The question is which of 9 crystals of space group I-4 that contain selenium has a formation energy of -0.509 eV/atom, within 0.010 eV/atom. The formation energy is calculated for one candidate at a time with PET-MAD-S 1.6+D3(BJ) in UPET.

Earlier calculations give the mean nearest-neighbour distance of each candidate, as listed below.

```json
[
  {"candidate": "GaCu2BSe4", "mean nearest-neighbour distance (Å)": 2.201},
  {"candidate": "ZnIn2Se4", "mean nearest-neighbour distance (Å)": 2.497},
  {"candidate": "ZnSnPbSe4", "mean nearest-neighbour distance (Å)": 2.555},
  {"candidate": "AlGaAg2Se4", "mean nearest-neighbour distance (Å)": 2.454},
  {"candidate": "ZnGePbSe4", "mean nearest-neighbour distance (Å)": 2.474},
  {"candidate": "Al2CuAgSe4", "mean nearest-neighbour distance (Å)": 2.421},
  {"candidate": "ZnSiPbSe4", "mean nearest-neighbour distance (Å)": 2.408},
  {"candidate": "CaIn2Se4", "mean nearest-neighbour distance (Å)": 2.637},
  {"candidate": "In2CdSe4", "mean nearest-neighbour distance (Å)": 2.603}
]
```

In earlier results for crystals of space group I-4 that contain selenium, the formation energy is mostly lower where the mean nearest-neighbour distance is larger. This is used to choose the next candidate.

The search opens with AlGaAg2Se4, which gives -0.622 eV/atom. Too low. Next comes ZnSiPbSe4, whose mean nearest-neighbour distance is smaller, at 2.408 Å, and its result is -0.514 eV/atom. After two runs, ZnSiPbSe4 reaches -0.514 eV/atom and so meets the target of -0.509 eV/atom.